Aim of this series: the biaxial strain in the (0001) plane giving ScGa2InO6 (P-3m1) a minimum direct gap of 2.25 eV within 0.01 eV, found from runs with LDA in SIESTA 5.4.2. The calculations started from structures already relaxed with PBEsol. Only the settings -2, -1, 0, +1 and +2 % were available for runs.

A first calculation at -1 % gave 2.30 eV. Too high. With only one point the direction was not known, so a second run followed at -2 %, giving 2.36 eV. The last two results, joined by a straight line, put the target near -0.2 %. The next run was at 0 %, the closest available, and gave 2.25 eV. The result lay within the tolerance, so the search stopped there.

The full list of runs, in order of execution, is given below.

\begin{tabular}{lr}
\hline
strain (\%) & minimum direct gap (eV) \\
\hline
-1 & 2.30 \\
-2 & 2.36 \\
0 & 2.25 \\
\hline
\end{tabular}